I searched 12 crystals of four elements for a maximum zone-centre phonon frequency without LO shift of 256.3 cm⁻¹ within 30.0 cm⁻¹. The maximum zone-centre phonon frequency without LO shift of each candidate was computed individually with PBE in VASP. I list below the volume per atom of the candidates, as known from earlier calculations.

| candidate | volume per atom (Å³) |
|---|---|
| Ca4BiAsO (I4mm) | 25.357 |
| LaLuSO2 (P3m1) | 21.935 |
| Ti2PdPtSi2 (Pmn2_1) | 14.951 |
| Cs2SnI4Br2 (I4/mmm) | 45.879 |
| Ca2ZrHfO6 (Fm-3m) | 13.968 |
| Hf2TiPb3O9 (P4/mmm) | 13.755 |
| MgZn2Se2S (P-3m1) | 18.939 |
| Ba2TiSnO6 (Amm2) | 14.183 |
| BaSnP2O8 (C2/m) | 14.747 |
| KNa2PS4 (I-42m) | 25.798 |
| MgCd2WO6 (I4/m) | 11.963 |
| Cd4TeSe2S (Pm) | 30.359 |

Earlier results for crystals of four elements show that those with a larger volume per atom mostly have a lower maximum zone-centre phonon frequency without LO shift, and I used this to guide the choice.

A first calculation for MgCd2WO6 gave 836.5 cm⁻¹.

To bring the value down, I chose Cd4TeSe2S, whose volume per atom is larger at 30.359 Å³. Its result was 241.2 cm⁻¹.

That places the crystal within the tolerance, and the search among the candidates ended there.